## Identifying a crystal of specified minimum direct gap among crystals that contain aluminium

Which of 15 crystals that contain aluminium has a minimum direct gap of 2.2 eV, to within 0.1 eV? To answer this, candidates are calculated one after another with PBE0 in PySCF 2.15.1. Prior to these calculations, all structures were relaxed with PBE.

For all candidates, the mean atomic mass is available in advance, as shown below.

```
candidate       structure  mean atomic mass (u)
Al2In2Sb2AsP         Pmm2                 79.13
AlGaCu2O4           P-3m1                 35.97
GaAlN2              P-4m2                 31.18
AlSb          zinc blende                 74.37
Al3SbAs2             P3m1                 58.76
AlBN2                P3m1                 16.45
AlB3P4              P-43m                 22.91
AlInSbAs              R3m                 84.62
AlInSbP               R3m                 73.63
Al3SbAsP             P3m1                 51.43
AlIn2SbAs2          I-4m2                 88.04
AlSb             wurtzite                 74.37
Al3GaSb2P2          P-4m2                 57.02
GaAlN2               P3m1                 31.18
AlBSb2              P-4m2                 70.33
```

Since earlier results for crystals that contain aluminium show a smaller minimum direct gap mostly where the mean atomic mass is higher, the candidates are chosen with this in view.

The search begins with GaAlN2 (P3m1), which gives 4.7 eV. Since the result is too high, the search moves to a higher mean atomic mass. The candidate Al3SbAs2, whose mean atomic mass is 58.76 u, gives 2.0 eV. According to a linear estimate based on the last two results, the target corresponds to a mean atomic mass of about 56.72 u. Al3GaSb2P2, at 57.02 u, is the closest candidate remaining and gives 2.2 eV. This result matches the target within the tolerance, so the crystal is the one being looked for. The search required three runs.